The task is to find, among 13 crystals that contain lead, the one with a Young's modulus of 64.8 GPa within 2.0 GPa. Calculations with PET-OMAD-S in UPET treat the candidates one by one.

For each candidate, the mean nearest-neighbour distance is already known from earlier calculations:

| candidate | mean nearest-neighbour distance (Å) |
|---|---|
| AlPb3 (Cu3Au type) | 3.39 |
| Ca3PbS4 (Pm-3m) | 2.86 |
| BaMo2PbO8 (I-4) | 1.92 |
| Pb3TeSe2 (P-3m1) | 3.08 |
| PbClF (P4/nmm) | 2.70 |
| Si5PbN8 (F-43m) | 1.87 |
| HgPb3F8 (Pm-3m) | 2.46 |
| MgSnPb4Se4S2 (P2/m) | 2.88 |
| CsPbCl3 (cubic perovskite) | 3.04 |
| Sr3PbTe4 (Pm-3m) | 3.28 |
| CuAg2Pb (Pmn2_1) | 2.78 |
| SrPb (Cmcm) | 3.27 |
| WMoPb2O8 (I-4) | 1.92 |

Among crystals that contain lead, a larger mean nearest-neighbour distance mostly goes with a lower Young's modulus, according to earlier results. The search uses this to choose candidates.

A calculation for AlPb3, the first candidate, gives a Young's modulus of 23.4 GPa.

The value is too low, so SrPb, with a smaller mean nearest-neighbour distance of 3.27 Å, comes next and gives 39.9 GPa.

The last two results, joined by a straight line, point to a mean nearest-neighbour distance of about 3.09 Å. Pb3TeSe2 (3.08 Å) lies nearest and gives 61.4 GPa.

A straight line through the last two results reaches the target at a mean nearest-neighbour distance near 3.05 Å. Nearest among those left is CsPbCl3 (3.04 Å), with a result of 26.2 GPa.

CsPbCl3 moves the result away from the target, which shows that the mean nearest-neighbour distance alone does not decide the outcome. Since the value lies below the target, the search picks Ca3PbS4, whose mean nearest-neighbour distance of 2.86 Å is smaller. It gives 86.9 GPa.

A linear estimate from the last two results places the target near a mean nearest-neighbour distance of 2.93 Å. The closest candidate left is MgSnPb4Se4S2, at 2.88 Å, which yields 66.6 GPa.

The search ends here, after six runs, with this crystal as the answer.